Out of 9 crystals of space group I2_12_12_1, which has an effective electron mass of 0.678 mₑ, within 0.020 mₑ? I computed candidates one after another with r2SCAN in VASP. Each candidate's minimum direct gap, from earlier calculations:

| candidate | minimum direct gap (eV) |
|---|---|
| GaAgTeS | 1.1 |
| InAgSeS | 0.6 |
| SnSeS | 2.0 |
| AlAgSeS | 2.2 |
| MgSiAsP | 1.6 |
| MgSnAsP | 1.4 |
| GaAgSeS | 1.2 |
| LaTiNO2 | 1.7 |
| LaZrNO2 | 2.9 |

Earlier results for crystals of space group I2_12_12_1 show that a larger minimum direct gap mostly goes with a larger effective electron mass, which guides the choice here. Starting with MgSiAsP: 0.344 mₑ. As the value fell short of the target, AlAgSeS, whose minimum direct gap is larger at 2.2 eV, was calculated next and gave 0.208 mₑ. That went against the rule of thumb: AlAgSeS is further from the target, so more than the minimum direct gap matters. As the value fell short of the target, LaZrNO2, whose minimum direct gap is larger at 2.9 eV, was calculated next and gave 0.674 mₑ. It matches 0.678 mₑ, which ends the search after three runs.